Matching a chosen electron affinity within a set of films with (11-20) faces

We calculate the electron affinity of 13 films with (11-20) faces with PBEsol in GPAW with local orbitals, one candidate at a time, until one comes within 0.1 eV of 3.5 eV. Structure relaxation was done in an earlier step, using r2SCAN. The table below lists the band gap of each candidate, taken from earlier calculations.

```
candidate,crystal structure,film,band gap (eV)
HgCdTe2(11-20),P3m1,11.5 Å,0.9
Li2HCl(11-20),R-3m,5.0 Å,3.3
YTeCl(11-20),P6_3mc,4.2 Å,1.8
MgHgSe2(11-20),R3m,6.4 Å,1.4
Zn2BeS3(11-20),P3m1,7.3 Å,3.0
CdS(11-20),wurtzite,10.3 Å,1.7
SrGaSiH(11-20),P3m1,8.3 Å,0.5
SiGe(11-20),wurtzite,"5.9 Å, H-capped",2.2
Ge5C(11-20),P3m1,3.8 Å,0.4
Si2Ge2SnC(11-20),P3m1,3.8 Å,0.6
GeSn2Te2Se(11-20),P3m1,4.3 Å,0.9
Si2GeSnC2(11-20),P3m1,3.5 Å,0.9
ZnHgTeSe(11-20),P3m1,4.3 Å,2.1
```

Previous results for films with (11-20) faces show electron affinity mostly decreasing as band gap increases, so the candidates are chosen with that in mind. First up is Si2GeSnC2(11-20). The calculation gives an electron affinity of 4.1 eV. The result is above the target. Next is CdS(11-20), whose band gap is larger at 1.7 eV, and it comes out at 4.4 eV. For CdS(11-20), the value went the wrong way despite the rule of thumb. The band gap does not tell the whole story. We need to come down, so we try Zn2BeS3(11-20), whose band gap of 3.0 eV is larger. The calculation gives 3.3 eV. Below target. Going to a smaller band gap, we calculate SiGe(11-20) (2.2 eV) and get 2.7 eV. With SiGe(11-20), the result moved away from the target. The band gap is a useful guide here, but not a complete one. We need to go up, so we try YTeCl(11-20), whose band gap of 1.8 eV is smaller. The calculation gives 3.8 eV. A linear estimate from the last two results points to a band gap of roughly 1.9 eV. We take ZnHgTeSe(11-20), at 2.1 eV the nearest one left, and obtain 3.5 eV. The result lies within the tolerance, which makes this crystal the answer.